# The hunt through point defects in crystals that contain zirconium for a given maximum gap near the Fermi level

To find which of 11 point defects in crystals that contain zirconium reaches a maximum gap near the Fermi level of 2.546 eV, to within 0.100 eV, the candidates go through PBE calculations in VASP one at a time. The following table lists the change in volume per atom of the candidates, known from earlier calculations.

| candidate | crystal structure | defect | change in volume (%) |
|---|---|---|---|
| BaZrO3 | I4/mcm | 8.33% Cl | 5.6 |
| Ca2ZrHfS6 | R3 | P-doped, cell of 30 atoms | 0.6 |
| Ba2SrZr3O9 | P-3m1 | La-doped, cell of 30 atoms | -0.4 |
| ZrTi3O8 | C222 | As-doped, cell of 36 atoms | 5.8 |
| ZrO2 | P2_1/c | 12.5% N | 1.7 |
| Y4ZrHfO10 | Amm2 | Ca-doped, cell of 32 atoms | 0.5 |
| ZrSiC2 | P3m1 | La-doped, cell of 32 atoms | 2.3 |
| Ba2ZrSnO6 | P4/mmm | In-doped, cell of 40 atoms | 0.8 |
| Zr3HfO8 | Amm2 | Sn-doped, cell of 24 atoms | 0.3 |
| ZrHfTi2O8 | Pm | N-doped, cell of 24 atoms | 0.9 |
| ZrTiSn2O6 | R3m | Hf-doped, cell of 40 atoms | -0.4 |

Among point defects in crystals that contain zirconium, a larger change in volume per atom has mostly gone with a smaller maximum gap near the Fermi level in earlier results, and the search uses this to pick candidates.

The first candidate is Sn-doped Zr3HfO8, with a maximum gap near the Fermi level of 3.910 eV.

That is too high, so the next candidate should have a larger change in volume per atom: ZrO2 with 12.5% N, at 1.7 %. It gives 2.511 eV.

That is close enough to the target to end the search, after two runs, with this crystal.